### Matching a target electron affinity within a set of films that contain indium

Calculations with PBE, performed in VASP for one candidate at a time, are used to find which of 16 films that contain indium has an electron affinity of 3.64 eV to within 0.07 eV.

The table below lists the band gap of the candidates, taken from earlier calculations.

```
candidate,crystal structure,film,band gap (eV)
GaInBiAs(11-20),R3m,6.7 Å,0.246
In2O3(10-11),R-3c,9.2 Å,0.873
YScAlInN4(010),Cm,8.8 Å,1.305
Ga2In3As5(100),I-4m2,6.4 Å,0.367
Ga3InAs4(010),Cm,6.2 Å,0.910
AlInSbN(11-20),R3m,3.9 Å,1.432
GaIn2SbP2(11-20),P3m1,4.3 Å,1.566
In2BiSb(11-20),R3m,7.2 Å,0.233
AlIn2As3(010),Cc,12.8 Å,0.846
In4As2PN(010),Cm,6.2 Å,0.632
Sc2InN3(110),I4/mmm,9.2 Å,1.047
Al2GaIn2P5(010),Cm,8.0 Å,1.421
Ga2InAsP2(100),Imm2,8.1 Å,1.250
GaIn2AsP2(010),Imm2,4.2 Å,1.169
Sc3In2N5(010),Immm,4.6 Å,1.399
AlInBiSb(11-20),R3m,4.6 Å,1.003
```

Earlier results for films that contain indium show that those with a larger band gap mostly have a smaller electron affinity. This guides the choice of candidates. The first candidate is AlIn2As3(010), with a calculated electron affinity of 4.17 eV. Since the result is too high, the search moves to a larger band gap. The candidate GaIn2AsP2(010), whose band gap is 1.169 eV, gives 3.87 eV. A linear estimate from the last two results places the target near a band gap of 1.417 eV. The nearest remaining candidate is Al2GaIn2P5(010), with 1.421 eV, which yields 4.06 eV. The result for Al2GaIn2P5(010) moved away from the target, contrary to the rule of thumb. The band gap is evidently not the only factor, and the search continues. Since the result is too high, the search moves to a larger band gap. The candidate GaIn2SbP2(11-20), whose band gap is 1.566 eV, gives 3.67 eV. This crystal therefore meets the target of 3.64 eV, and the search concludes after four runs.